Search of crystals of space group Fm-3m for a target shear modulus

Among 12 crystals of space group Fm-3m, one with a shear modulus of 39.74 GPa, within 4.00 GPa, is sought. Calculations use EAM in LAMMPS 22 Jul 2025, one candidate per run.

Known mean nearest-neighbour distances of the candidates, from earlier calculations, are as follows.

```
candidate  mean nearest-neighbour distance (Å)
Ti3Mo                                   2.8153
Al7Ag                                   2.8662
FeMo3                                   2.6708
CuPt7                                   2.7358
AlPd7                                   2.7640
Cu7Au                                   2.6054
WMo3                                    2.7355
Fe3Mo                                   2.5292
FeAu7                                   2.8408
Mg7Zr                                   3.1404
FeW3                                    2.6838
Ni7Cu                                   2.4971
```

Within crystals of space group Fm-3m, earlier results link a larger mean nearest-neighbour distance to a lower shear modulus in most cases. The selection relies on this.

The first candidate is AlPd7, with a shear modulus of 45.72 GPa. To bring the value down, a crystal with a larger mean nearest-neighbour distance is taken: Ti3Mo, at 2.8153 Å. Its result is 51.49 GPa. Contrary to expectation, the result for Ti3Mo moved away from the target. This shows that the mean nearest-neighbour distance does not account for everything. The search continues from here. Since the value exceeds the target, Al7Ag is chosen next for its larger mean nearest-neighbour distance of 2.8662 Å. Result: 26.65 GPa. By a linear estimate from the last two results, the target lies at a mean nearest-neighbour distance near 2.8394 Å. FeAu7, at 2.8408 Å, is the closest remaining candidate and gives 38.86 GPa. The target of 39.74 GPa is met by this crystal, and the search stops here.